There are 12 crystals that contain aluminium. We need one with a minimum direct gap of 2.74 eV within 0.20 eV. Each candidate is run separately with PBE0@PBE in GPAW. All geometries come from a prior relaxation with r2SCAN.

Known mean atomic mass for all candidates:

```
candidate	mean atomic mass (u)
Al5Ga3N8 (P1)	28.5
AlIn2As3 (P3m1)	80.2
TaAl2BiO8 (P2)	47.7
YAlGa2N4 (I-4)	38.9
Al2Ga3Sb5 (Imm2)	87.2
SrZrAl2O6 (R32)	32.9
AlIn2P3 (I-4m2)	58.3
AlAs (wurtzite)	51.0
AlGa2As3 (I-4m2)	65.2
Al2SnPbO6 (I-42m)	47.6
Al3Ga3In2N8 (Pm)	39.5
NbAlO4 (C2/m)	30.6
```

The choice follows a trend seen in earlier results. For crystals that contain aluminium, those with a higher mean atomic mass mostly have a smaller minimum direct gap.

Start: TaAl2BiO8, with a minimum direct gap of 3.94 eV. The result is above target. We move to a higher mean atomic mass and pick AlIn2P3 (58.3 u). Result: 2.68 eV. The target was 2.74 eV. This crystal meets it, so the search stops.